The question is which of 9 crystals of space group I-42m has a density of states near the Fermi level of 0.29 states/eV per atom, within 0.01 states/eV per atom. The density of states near the Fermi level is calculated for one candidate at a time with PBE in the unnamed plane-wave code. Below, the candidates are listed with their volume per atom, taken from earlier calculations.

```
candidate  volume per atom (Å³)
SrNb2PbO6                  13.5
SrRu2PbO6                  12.5
AlFe6PN2                   10.2
AlFe6AsN2                  10.5
BaSrRu2O6                  12.8
Cu3SbSe4                   23.4
NiPb3P4                    26.1
FeCu2GeS4                  18.8
SrCaRu2O6                  12.0
```

For crystals of space group I-42m, earlier results suggest that a larger volume per atom mostly goes with a lower density of states near the Fermi level, and the choice of candidates follows this. SrRu2PbO6 is calculated first and gives 0.49 states/eV per atom. Since the value is too high, a larger volume per atom is needed. Cu3SbSe4 has 23.4 Å³ and gives 0.38 states/eV per atom. Too high, so I pick NiPb3P4, whose volume per atom is larger at 26.1 Å³. Its result is 0.29 states/eV per atom. With this, the crystal that meets the target of 0.29 states/eV per atom is found, and the search ends.